Calculations with PBEsol in VASP seek the pressure at which the mean nearest-neighbour distance of La2H2C (I-4m2) equals 2.389 Å, within 0.005 Å. Runs can be made at 0, 2, 4 and 6 GPa only.

The first run, at 4 GPa, gives 2.316 Å. The last result was too low. In general, pressure usually brings the atoms closer together. This led to 2 GPa as the next setting, with a result of 2.348 Å. A straight line through the last two runs reaches the target at about -0.6 GPa. The nearest available setting is 0 GPa. It gives 2.389 Å. This is close enough to the target. The search took three runs in all.

All runs are given in the following table. They appear in the order in which they were made.

```
pressure (GPa)	mean nearest-neighbour distance (Å)
4	2.316
2	2.348
0	2.389
```